The aim is to find the pressure that gives AlAu2 (I4/mmm) a volume per atom of 14.87 Å³, within 0.06 Å³. This is worked out with a series of calculations using PBEsol in VASP 6.6.1. The possible settings are 0, 4, 8, 12 and 16 GPa. Runs at other values are not an option.

We start at 12 GPa and get 15.10 Å³. Physics gives a clear hint here, since pressure lowers the volume per atom. As the value so far is too high, the next step is 16 GPa, which yields 14.83 Å³. That is close enough, and the search ends.